### A search over the pressure for a wanted elastic constant C12 of GaN (wurtzite)

The aim of this experiment is to find the pressure at which GaN (wurtzite) has an elastic constant C12 of 157.1 GPa, with a tolerance of 1.0 GPa. The runs use PBEsol in Quantum ESPRESSO. We can perform runs at 0, 1.5, 3, 4.5 and 6 GPa, but at no other settings.

At 0 GPa, the starting point, the calculation gives 129.8 GPa. The starting setting was the most extreme one available, and the value it produced was too low. It follows that the answer must lie among the settings on one side only. The next step therefore takes 3 GPa, with the result 143.3 GPa. Assuming a straight-line dependence through the last two runs, the target would be met at about 6.1 GPa. At 6 GPa, the nearest available setting, the result is 156.7 GPa. This value satisfies the tolerance, so the protocol stops at this point.